For a set of 13 crystals that contain vanadium, a candidate with a density of states near the Fermi level of 0.739 states/eV per atom, within 0.050 states/eV per atom, was sought. The calculations were performed with ABINIT 10.8.3 and LDA, one candidate at a time.

The following table lists the candidates together with their volume per atom, taken from earlier calculations.

\begin{tabular}{lrr}
\hline
candidate & structure & volume per atom (Å³) \\
\hline
NbVN2 & P-6m2 & 9.379 \\
VC & rock salt & 8.552 \\
VMoC2 & P-3m1 & 9.536 \\
VN & rock salt & 8.259 \\
VRuSi & half-Heusler & 14.770 \\
TiVC2 & P4/mmm & 9.085 \\
VSi2 & P6\_422 & 12.166 \\
VWSi & half-Heusler & 16.203 \\
VCdFe2 & Heusler & 12.321 \\
Ta2VN3 & P-6m2 & 9.696 \\
V3Sn & Pm-3n & 14.298 \\
ZrVC2 & P4/mmm & 10.624 \\
VSi2 & P6\_222 & 12.163 \\
\hline
\end{tabular}

The choice of the next candidate was based on earlier results for crystals that contain vanadium, according to which a larger volume per atom is mostly accompanied by a higher density of states near the Fermi level. The search was started with VC, giving 0.530 states/eV per atom. The result lay below the target. Accordingly, a candidate with a larger volume per atom was selected, namely VMoC2 (9.536 Å³), which gave 0.712 states/eV per atom. Agreement within the tolerance was thereby obtained, and the search among the crystals was ended after two runs.